Candidates from 13 crystals that contain sulfur are calculated one by one with vdW-DF in SIESTA 5.4.2 until one has a band gap of 0.685 eV within 0.070 eV. Earlier calculations give the following values of mean nearest-neighbour distance for the candidates.

```
candidate  structure  mean nearest-neighbour distance (Å)
Li4GeS3O      Cmc2_1                               2.1127
HgS           P3_221                               2.5021
ZrSiS         P4/nmm                               2.6582
MoSBr          F-43m                               2.5370
OsS2            Pa-3                               2.3727
Li4GeS2O2       Cmcm                               2.0690
ZnCdSeS         P3m1                               2.4966
MgCdSeS         P3m1                               2.5719
Nb3S4         P6_3/m                               2.5141
Li8Ge2SO7         Pm                               1.9265
NaBS2            R3m                               2.0929
CdHgSeS         P3m1                               2.6463
NbWS4          P-6m2                               2.4841
```

The choice uses the trend found earlier for crystals that contain sulfur: a larger mean nearest-neighbour distance mostly comes with a smaller band gap.

For the first candidate, Li8Ge2SO7, the band gap is 2.587 eV. A larger mean nearest-neighbour distance should lower the result, so ZnCdSeS (2.4966 Å) is calculated next, giving 0.754 eV. It is thus the crystal sought, identified after two runs.